### Selecting among crystals of three elements by shear modulus

The aim is to find, among 15 crystals of three elements, a crystal whose shear modulus comes to 80.29 GPa within 7.00 GPa. The shear modulus of one candidate at a time is calculated with PBEsol in the unnamed code. The table below shows the formation energy of every candidate, as known from earlier calculations.

| candidate | formation energy (eV/atom) |
|---|---|
| Ta2VC3 (P-3m1) | −0.605 |
| CuAuPd2 (P3m1) | −0.024 |
| TaSbO5 (P2/m) | −2.038 |
| Al5B3N8 (Pm) | −1.129 |
| HfTiN2 (P4/nmm) | −1.870 |
| TiMoGe (P-62m) | −0.459 |
| Sc3NbN4 (Pm-3m) | −1.926 |
| Ce2GdO3 (P-3m1) | −2.951 |
| TiRuGe (P-62m) | −0.667 |
| Bi2SeS2 (Pnma) | −0.393 |
| CuPdSn2 (P-3m1) | −0.313 |
| HfCo4Ge6 (I-42m) | −0.361 |
| Hg4Se3S (Cm) | −0.198 |
| HfTiN2 (P-6m2) | −1.795 |
| Zn5Te2Se3 (R3m) | −0.535 |

Since earlier results for crystals of three elements show that those with a higher formation energy mostly have a lower shear modulus, the formation energy served as a guide in choosing the next candidate.

The search begins with Bi2SeS2, and the calculation gives 13.78 GPa.

The value falls short, so Al5B3N8 is calculated next, as its formation energy of −1.129 eV/atom is lower. This gives 133.29 GPa.

A linear estimate from the last two results suggests a formation energy of about −0.803 eV/atom. Among the crystals not yet calculated, TiRuGe is the closest, at −0.667 eV/atom, and its result is 83.45 GPa.

That result matches the target of 80.29 GPa, so this crystal is the one that was sought.